Using r2SCAN+D4 in VASP, we look for the strain along [110] under uniaxial stress at which the uniaxial stress of LiAg (CsCl type) equals −0.3 GPa to within 0.1 GPa. Keep in mind that calculations are available only at -2, -1, +1 and +2 %, so the answer has to be one of these settings.

Starting at +1 %, we find 0.5 GPa. So far the result is too high. Recall that more stretching needs more tensile stress. Following that, we try −2 % next and obtain −0.6 GPa. A straight line through the last two runs reaches the target at about −1.2 %. The nearest available setting is −1 %, which gives −0.3 GPa. With −0.3 GPa at −1 %, we are within the tolerance, so the search ends here.